Among 14 crystals that contain hafnium, we are looking for one with a maximum zone-centre phonon frequency without LO shift of 919 cm⁻¹, within 20 cm⁻¹. We compute the maximum zone-centre phonon frequency without LO shift for one crystal after another, using SevenNet-0 in SevenNet.

We don't have to calculate the mean atomic mass. It is already known for all candidates:

```
candidate            mean atomic mass (u)
HfTiTaN3 (Imm2)                      74.9
HfWO5 (Amm2)                         63.2
Mg3ZrHf2O9 (P4/mmm)                  44.3
KYHf2O6 (P4/mmm)                     58.1
La2HfCuS6 (Fm-3m)                    71.2
HfNbCo2Si2 (Pmc2_1)                  74.2
HfTiC (R3m)                          79.5
ZrHfCO (P4/mmm)                      74.4
ZrHf4W3C8 (Cm)                       90.8
Y2HfGeO7 (Cm)                        49.2
Ca2ZrHfO6 (I4/m)                     44.6
HfTiSiGeO8 (I-4m2)                   37.9
Li6Hf2Se7 (C2/c)                     63.4
ZrHf3O8 (Immm)                       62.9
```

For crystals that contain hafnium, earlier results suggest that a higher mean atomic mass mostly goes with a lower maximum zone-centre phonon frequency without LO shift. That tells us which candidate to try.

We begin with Li6Hf2Se7. The calculation gives 301 cm⁻¹.

This is below the target. The next crystal is HfTiSiGeO8, whose mean atomic mass of 37.9 u is lower. It gives 913 cm⁻¹.

That settles it: this is the crystal we were looking for, found after two runs.